### Which of the crystals of space group R3m has the wanted phonon-limited hole mobility at 300 K

We search 8 crystals of space group R3m for a phonon-limited hole mobility at 300 K of 80.53 cm²/(V s), allowing 6.00 cm²/(V s). The candidates are calculated one after another with r2SCAN+D3(BJ), using VASP 6.6.1. Mobilities combine HSE06 bands (VASP) with GGA electron–phonon couplings (Quantum ESPRESSO). The table below lists the band gap of every candidate, taken from earlier calculations.

```json
[
  {"candidate": "Al2SeS", "band gap (eV)": 1.64},
  {"candidate": "MoSeS", "band gap (eV)": 0.92},
  {"candidate": "WTeS", "band gap (eV)": 0.75},
  {"candidate": "InSe", "band gap (eV)": 0.82},
  {"candidate": "InS", "band gap (eV)": 1.26},
  {"candidate": "AlSe", "band gap (eV)": 1.51},
  {"candidate": "InTe", "band gap (eV)": 0.74},
  {"candidate": "GaS", "band gap (eV)": 1.89}
]
```

The choice is guided by earlier results for crystals of space group R3m, in which a larger band gap mostly comes with a lower phonon-limited hole mobility at 300 K.

First, InTe is calculated. The result is 343.46 cm²/(V s). Too high. A larger band gap should help, so the next candidate is GaS, with a band gap of 1.89 eV. It gives 66.66 cm²/(V s). This is too low, so the next candidate should have a smaller band gap: AlSe, with 1.51 eV. It gives 55.29 cm²/(V s). The rule of thumb fails for AlSe, whose result moved away from the target. So the band gap is not the whole story. We continue the search. Since the value is too low, we choose InS, whose band gap is smaller, at 1.26 eV. Its result is 76.52 cm²/(V s). Its value matches the target of 80.53 cm²/(V s) within the tolerance, and the search stops after four runs.